**Adjusting the share of V replaced by Cr to set the volume per atom of V (bcc)**

The search concerned V (bcc): at which share of V replaced by Cr would its volume per atom be 13.407 Å³, within 0.090 Å³? It was carried out with SevenNet-l3i5 in SevenNet 0.13.0. Only the settings 0, 25, 50, 75 and 100 % were open to calculation.

The value obtained in the first run, at 100 %, was 11.609 Å³. The opening run sat at the limit of the available settings and fell short of the target. With every remaining setting lying on one side, 75 % followed and gave 11.967 Å³. The previous step had fallen short of the target while going in the right direction, so 50 % was taken next. It gave 12.433 Å³. The last step had gone the right way but not far enough, so the next run went further, to 0 %, and gave 13.459 Å³. This lay within the tolerance of the target, and the search ended there after four runs. Interpolating between the runs, exactly 13.407 Å³ would have been reached at about 2.5 %.